For Zn2CdSe2S (P3m1), we look for the thickness of a film with (11-20) faces that gives a band gap of 2.3 eV within 0.1 eV, using PBEsol calculations in VASP. We restrict the calculations to the settings 4, 6, 8.1 and 10.1 Å, since the setup admits no others.

We begin with a run at 8.1 Å. It gives 1.8 eV.
We are below the target and do not yet know the direction, so we probe 10.1 Å. The result is 1.7 eV.
The last step goes the wrong way, so we move to 4 Å, on the other side. It gives 2.3 eV.
The run at 4 Å yields 2.3 eV, which lies within the tolerance. The search ends after three runs.